How I found the share of Ta replaced by Nb for a chosen density in TaNO (P2_1/c)

I searched for the share of Ta replaced by Nb at which the density of TaNO (P2_1/c) comes to 6.387 g/cm³, with a tolerance of 0.200 g/cm³, running PBEsol in VASP 6.6.1. I can only run the calculations at 0, 25, 75 and 100 %, so the answer has to come from one of those settings.

My first run was at 25 %, which gives 9.881 g/cm³. The value is above the target, and with a single point I can't tell the direction, so I tried 100 % next, which gives 6.455 g/cm³. That falls inside the tolerance, and the search took two runs in total.